Which of these 9 crystals of space group I4/mmm that contain molybdenum has a maximum zone-centre phonon frequency without LO shift of 258.89 cm⁻¹, within 10.00 cm⁻¹? I answered this with MACE-MPA-0 calculations in MACE, one candidate after another. I list the mean nearest-neighbour distance of each candidate here, as known from earlier calculations.

| candidate | mean nearest-neighbour distance (Å) |
|---|---|
| Pd8Mo | 2.73 |
| Hf2Mo3N5 | 2.17 |
| BaMoSb2 | 3.01 |
| Ru2MoSi6 | 2.50 |
| ScGa4Mo2 | 2.63 |
| Hf2MoSi6 | 2.62 |
| HfMo3N4 | 2.20 |
| Al2Mo | 2.70 |
| MoPb2 | 3.01 |

For crystals of space group I4/mmm that contain molybdenum, earlier results suggest that the maximum zone-centre phonon frequency without LO shift is mostly lower when the mean nearest-neighbour distance is larger. I pick the next candidate with this in mind. My first calculation is for Pd8Mo. The result is 187.12 cm⁻¹. The value falls short, so the next candidate is Hf2MoSi6, with the smaller mean nearest-neighbour distance of 2.62 Å. I get 341.20 cm⁻¹. The last two results define a straight line that reaches the target at a mean nearest-neighbour distance of about 2.68 Å. Of the candidates not yet calculated, Al2Mo (2.70 Å) is closest, and its result is 263.11 cm⁻¹. The result for Al2Mo is 263.11 cm⁻¹, which meets the target. In total I made three runs.